This section traces a search for the biaxial strain in the (110) plane at which the density of Ba3Si4 (P4_2/mnm) equals 4.05 g/cm³, within 0.01 g/cm³, based on PET-MAD-S 1.6+D3(BJ) calculations performed in UPET 0.3.1. Calculations are available only at the following settings: -0.75, 0, +0.75 and +1.5 %.

We begin at 0 %, where the calculation yields 4.12 g/cm³. The current value is too high, and the physics offers a clear guide here: stretching a crystal usually lowers its density. Following this, the search turns to +1.5 %, where the value is 4.04 g/cm³. This meets the target of 4.05 g/cm³ within the tolerance, which concludes the search after two runs. Interpolated between the runs, the setting for exactly 4.05 g/cm³ is about +1.313 %.